For SiC (Imm2), the strain along [010] under uniaxial stress is sought at which the uniaxial stress equals 9.436 GPa to within 1.000 GPa. The runs were made in LAMMPS 22 Jul 2025 with Tersoff. The runs are limited to -1.5, -0.75, +0.75 and +1.5 %, and no other settings can be calculated.

A first run was made at −1.5 %, giving −11.528 GPa. The result so far is too low. Given that more stretching needs more tensile stress, the appropriate next setting is +0.75 %, and the value obtained with it is 4.698 GPa.

The linear estimate based on the last two runs is about +1.41 %. Since +1.5 % is the nearest available setting, it was chosen, giving 8.796 GPa. The tolerance is met, so the search is ended here.

For reference, the runs are tabulated below in the sequence in which they were performed.

| strain (%) | uniaxial stress (GPa) |
|---|---|
| −1.5 | −11.528 |
| 0.75 | 4.698 |
| 1.5 | 8.796 |